A sequence of runs with PBE in CP2K 2026.2 is carried out to identify the biaxial strain in the (0001) plane at which the minimum direct gap of Si3Ge (R3m) equals 0.33 eV within 0.04 eV. The settings considered here are restricted to 0, +1.5, +3 and +4.5 %.

The search is begun at +1.5 %, where 0.76 eV is found. The result exceeds the target. A second run, at +4.5 %, is needed to establish the direction, and it gives 0.24 eV. The results at +1.5 % and +4.5 % enclose the target. A run at +3 %, between the two, gives 0.45 eV. The search therefore ends without a suitable setting. Although 0.33 eV is bracketed by the results for +3 % and +4.5 %, neither is close enough. +4.5 % comes nearest, giving 0.24 eV. By linear interpolation, the target would be reached at about +3.9 %.